# Tuning the band gap of Zn2SeS (P3m1) by biaxial strain in the (0001) plane

For Zn2SeS (P3m1), I need the biaxial strain in the (0001) plane that brings the band gap to 2.348 eV, within 0.007 eV. The runs use GLLB-SC in GPAW. I relaxed all crystal structures with r2SCAN before these calculations. My choice is limited to -3.6, -2.4, -1.2 and 0 %.

The first run, at 0 %, gives 2.476 eV.

I started at one end of the available settings and the value was too high. Every remaining setting lies on one side. With -2.4 % the value is 2.417 eV.

Closer, not there yet. I continue to -3.6 % and get 2.345 eV.

That is within the tolerance, so I stop here.

If interpolated between runs, 2.348 eV falls at about -3.55 %.